# Picking a crystal by effective electron mass from crystals of four elements

Among 12 crystals of four elements, I want the one whose effective electron mass comes to 0.370 mₑ within 0.030 mₑ. The effective electron mass is calculated with r2SCAN in VASP 6.6.1, candidate by candidate.

Table of band gap for the candidates, taken from earlier calculations:

```
candidate           band gap (eV)
HfZnCu2Se4 (I-4)            1.294
RbIn2AgBr8 (P-1)            1.276
MgGa2N2F2 (F-43m)           0.629
K6NbSbSe8 (R3)              1.883
CaHf2PbO6 (P4/mmm)          3.534
CuBiNF (P3m1)               0.534
Ba3Ta2ZnO9 (P-3m1)          3.940
Cu2ZnSnS4 (I-4)             0.506
Ga2InAs2P (Imm2)            0.945
SrCaZr2O6 (Imm2)            4.256
Ca2TiSiO6 (Fm-3m)           2.882
MgZn3Cd2O6 (Cm)             0.955
```

Among crystals of four elements, a larger band gap has mostly gone with a larger effective electron mass in earlier results, so I let the band gap guide my choice. The first crystal I calculate is CaHf2PbO6, with an effective electron mass of 0.696 mₑ. Too high. I switch to a smaller band gap, choosing K6NbSbSe8 at 1.883 eV: 0.621 mₑ. Above target, so I go to Ga2InAs2P, with a smaller band gap of 0.945 eV, and get 0.058 mₑ. A straight line through the last two results puts the target at a band gap of about 1.465 eV. Of the candidates left, HfZnCu2Se4 is nearest (1.294 eV), and it gives 0.540 mₑ. Linear estimate: a band gap of about 1.171 eV. Among the remaining crystals RbIn2AgBr8 comes closest at 1.276 eV. It gives 0.405 mₑ. The result is too high. Next is MgZn3Cd2O6, with a band gap of 0.955 eV, which is smaller. It gives 0.184 mₑ. No match found. I made six runs in total. The data so far and the search rule suggest the crystal should have a band gap from 0.955 eV to 1.276 eV, but every candidate left untried falls outside that range. The closest was RbIn2AgBr8 (0.405 mₑ).